### Searching among crystals of four elements for a prescribed minimum direct gap

Which of 14 crystals of four elements attains a minimum direct gap of 5.5 eV, within a tolerance of 0.1 eV? Candidates are calculated in turn, at the PBEsol+D3 level in SIESTA. For each candidate the mean nearest-neighbour distance has been computed before, and the results are set out here.

| candidate | mean nearest-neighbour distance (Å) |
|---|---|
| AlAgSeS (I2_12_12_1) | 2.3523 |
| Cd2HgSe2S (I-4m2) | 2.5665 |
| SrBiIO2 (Cmcm) | 2.5333 |
| AlInAsP (R3m) | 2.4274 |
| CsNaGeF6 (F-43m) | 2.0297 |
| Mg4CdSe4S (Imm2) | 2.5337 |
| Cd5HgSeS5 (P31m) | 2.5148 |
| MgZn3Se2S2 (P3m1) | 2.3674 |
| ZnCdSi2As4 (I-4) | 2.4037 |
| Ga2In2Se3S (P3m1) | 2.5359 |
| Mg2Zn3CdO6 (P3m1) | 2.1313 |
| Li6HS2I (C2) | 2.1664 |
| KAg2PS4 (I-42m) | 2.3206 |
| ZnCd3SeS3 (R3m) | 2.3929 |

Among crystals of four elements, a larger mean nearest-neighbour distance has generally gone together with a smaller minimum direct gap in earlier results. The search makes use of this.

1. First in line is Ga2In2Se3S, with a calculated minimum direct gap of 0.4 eV.
2. The next candidate, CsNaGeF6, has a smaller mean nearest-neighbour distance, namely 2.0297 Å, since the last result was too low. Its value is 5.6 eV.

The target of 5.5 eV is matched to within the tolerance, and the search among the crystals stops here.